Which biaxial strain in the (11-20) plane gives VGa3O7 (R3m) the wanted maximum zone-centre phonon frequency without LO shift

For VGa3O7 (R3m), the biaxial strain in the (11-20) plane is sought that brings the maximum zone-centre phonon frequency without LO shift to 990.14 cm⁻¹, within 0.80 cm⁻¹, using PBEsol calculations in the unnamed plane-wave code. Only the settings -1, 0, +1 and +2 % can be computed.

Run one, at 0 %: 994.74 cm⁻¹. Above the target, and with one run the way to go is unclear. The run at −1 % gives 1000.02 cm⁻¹. By a linear estimate the target lies at about +0.9 %. The run at +1 %, the nearest setting, gives 989.73 cm⁻¹. This is within the tolerance, so the search ends.